**Selecting a crystal with a target formation energy from crystals that contain titanium**

Calculations with r2SCAN in GPAW are used to search 10 crystals that contain titanium for one whose formation energy comes to −2.725 eV/atom, allowing a deviation of 0.100 eV/atom, with one candidate calculated at a time. As a starting point, the table below collects the volume per atom of each candidate, as obtained in earlier calculations.

| candidate | structure | volume per atom (Å³) |
|---|---|---|
| TiIr3Ru3Mo | P4mm | 14.25 |
| BaCaTi2O6 | P4/mmm | 12.17 |
| TiMo7 | P2/m | 15.67 |
| Mg2TiGeO6 | R3 | 10.01 |
| NaLaHfTiO6 | F-43m | 12.65 |
| Ti2NbCN2 | Amm2 | 10.13 |
| HfTi2VSi4 | Pmm2 | 15.24 |
| TiTa5Ru6 | P2/m | 15.58 |
| Ti2Cr2C3 | C2/m | 10.42 |
| TiAl3 | Pmm2 | 15.96 |

For crystals that contain titanium, earlier results indicate that a larger volume per atom mostly comes with a higher formation energy. This relation is used to direct the search.

Starting with Ti2Cr2C3, the calculation gives a formation energy of −0.550 eV/atom.

Since this is too high, a crystal with a smaller volume per atom is taken next: Mg2TiGeO6, with a volume per atom of 10.01 Å³, which gives −2.760 eV/atom.

This is accordingly the crystal that the search set out to find.